This search looked among 14 crystals of space group Cm for one with a band gap of 0.388 eV, within 0.080 eV, calculating one candidate after another with LDA in VASP. Relaxation of the structures had been done with PBEsol, ahead of the calculations listed here.

The table below lists the known mean atomic mass of each candidate.

| candidate | mean atomic mass (u) |
|---|---|
| Si2Ge | 42.93 |
| YAlGa2O6 | 35.13 |
| Ni2Pt4IrRuSi8 | 88.48 |
| Al4SbAs2P | 51.31 |
| Ge2TeS | 76.23 |
| Mo4TeSe7 | 88.68 |
| Si3Ge | 39.22 |
| AlInO3 | 37.96 |
| SiSn | 73.40 |
| NbW2SiGe5 | 94.65 |
| TiNb2MoO8 | 38.14 |
| Zn3HgTe4 | 113.39 |
| HfMoO5 | 50.63 |
| Si4Ge7Sn3 | 69.78 |

The choice was guided by earlier results for crystals of space group Cm, in which a higher mean atomic mass mostly went with a smaller band gap.

1. The calculation for AlInO3, taken first, gave 2.048 eV.
2. Too high, so the search moved to a higher mean atomic mass, choosing Ni2Pt4IrRuSi8 at 88.48 u. It gave 0.000 eV.
3. A straight line through the last two results put the target at a mean atomic mass of about 78.91 u. Of the candidates left, Ge2TeS came nearest, at 76.23 u, and gave 0.416 eV.

This was the crystal that was sought, and the search stopped after three runs.